This search concerns 10 crystals of the NiAs type, of which one with an elastic constant C33 within 10 GPa of 352 GPa is to be found. Each candidate is evaluated separately in VASP with PBEsol. The following values of volume per atom were taken from earlier calculations on the candidates.

```
candidate  volume per atom (Å³)
AlRu                      13.75
PdTe                      21.04
CdTe                      27.43
RhSn                      18.78
LaI                       31.25
AlRh                      13.78
CoBi                      18.04
TiO                        9.35
NiSe                      14.74
NiAs                      13.90
```

For crystals of the NiAs type, earlier results indicate that the elastic constant C33 is mostly lower where the volume per atom is larger. The candidates are chosen on this basis.

Starting with CdTe, a value of 92 GPa was obtained.

To bring the value up, the next pick had a smaller volume per atom. It was NiSe, whose volume per atom was 14.74 Å³, and the result was 202 GPa.

Being below the target, the result points to a smaller volume per atom. For TiO (volume per atom 9.35 Å³), the calculation gave 619 GPa.

Joining the last two results by a straight line, the target corresponds to a volume per atom of approximately 12.80 Å³. The calculation for AlRu, the nearest remaining candidate at 13.75 Å³, gave 351 GPa.

This is within the tolerance of the target, so this crystal is the one sought, and the search was ended after four runs.